At what biaxial strain in the (001) plane does Fe4CoNiPt2 (Cm) reach a volume per atom of 12.593 Å³, within 0.010 Å³? I addressed this with a series of PET-OMat-S calculations in UPET. Calculations can be carried out only at the following settings: -2.25, -1.5, -0.75 and 0 %.

The first run, at 0 %, gave 12.663 Å³. It is known that stretching a crystal usually gives it more volume. As my value so far was too high, I moved to −1.5 %, where the calculation gave 12.516 Å³. A linear estimate from the last two runs places the target near −0.71 %. I therefore ran at −0.75 %, the closest setting available, and obtained 12.592 Å³. This lies within the tolerance around the target of 12.593 Å³, so I ended the search after three runs.

The table below lists all the runs described above in the order in which I carried them out.

| strain (%) | volume per atom (Å³) |
|---|---|
| 0 | 12.663 |
| −1.5 | 12.516 |
| −0.75 | 12.592 |